Which of these 9 crystals of space group P3m1 has a minimum direct gap of 1.62 eV, within 0.04 eV? We calculate the minimum direct gap one candidate at a time, using r2SCAN in the unnamed plane-wave code. All geometries come from a prior relaxation with PBE.

For every candidate, the mean atomic mass is known in advance. It is given below.

| candidate | mean atomic mass (u) |
|---|---|
| AlGa5N6 | 38.30 |
| Zn3CdSe2S2 | 66.33 |
| MgZnCdO3 | 41.68 |
| InAlN2 | 42.45 |
| HfNbCrN3 | 60.90 |
| Mg3CdO4 | 31.17 |
| TiSiC2 | 24.99 |
| Zn3TeS2 | 64.64 |
| LiGaInCuO4 | 39.88 |

The choice follows a trend seen in earlier results. For crystals of space group P3m1, those with a higher mean atomic mass mostly have a smaller minimum direct gap.

1. We start with InAlN2. Result: 0.59 eV.
2. The result is below target. We move to a lower mean atomic mass and pick TiSiC2 (24.99 u). Result: 1.66 eV.

That matches the target of 1.62 eV. This is the crystal sought.